Find, with GFN1-xTB in tblite, the biaxial strain in the (0001) plane that gives AlInAs2 (R3m) a volume per atom of 23.754 Å³ within 0.030 Å³. Runs are possible only at -1.6, -0.8, 0 and +0.8 %.

At 0 %: 24.161 Å³. Value too high. Since stretching a crystal usually gives it more volume, next: -1.6 %, giving 23.763 Å³. This meets the target: -1.6 % gives 23.763 Å³, after two runs.